Task: which of 15 crystals of four elements has an effective electron mass of 0.499 mₑ, within 0.020 mₑ? We calculate the effective electron mass with PBE in CP2K 2026.2, one candidate at a time. The table below shows the band gap for each candidate. These values come from earlier calculations.

| candidate | structure | band gap (eV) |
|---|---|---|
| ScGa2InO6 | P-3m1 | 1.828 |
| Zn2Sn2AsP3 | C2 | 0.404 |
| Zn3Hg2SeS4 | Imm2 | 0.373 |
| Na3PH6O7 | R3 | 4.561 |
| HfGeSn2O8 | P2/m | 0.977 |
| SiGeN2O | Cm | 3.323 |
| LaLuAl2O6 | P4/mmm | 3.100 |
| Cs4SnPb3I12 | Pm | 2.218 |
| AlGaBi2O6 | R3 | 2.745 |
| Al4SbAs2P | Cm | 0.960 |
| Na2ZnGeO4 | C2/m | 1.698 |
| Ba2TaBiO6 | Pmm2 | 1.949 |
| LuAlGa2S6 | R3 | 1.071 |
| Na3NbH6O7 | R3 | 4.493 |
| ScNbPb2O6 | Fm-3m | 2.469 |

Among crystals of four elements, the effective electron mass is mostly larger where the band gap is larger. This is known from earlier results. We choose candidates with it in mind. The first candidate is ScGa2InO6. The calculation gives 0.283 mₑ. This falls short. We try AlGaBi2O6, with a larger band gap of 2.745 eV. It gives 0.510 mₑ. The search ends here, after two runs. This is the crystal we looked for.